Finding the right thickness of a film with (110) faces for a chosen surface energy in NiH (rock salt)

The goal is a surface energy of 2.11 J/m² for NiH (rock salt), give or take 0.01 J/m². The question is what thickness of a film with (110) faces gets there. We use PBEsol calculations in Quantum ESPRESSO 7.5 to find out. Runs were possible at a fixed set of settings only. These were 3.9, 6.5, 9.1 and 11.7 Å.

At 11.7 Å, the calculation gives 1.98 J/m². With 6.5 Å, the value is 2.01 J/m². This setting comes next because the first run, at one end of the range, gave a value that was too low. Only one side was left to try.

That step went the right way but not far enough. So we go on to 3.9 Å. It gives 2.11 J/m². That meets the target of 2.11 J/m², so the search is over.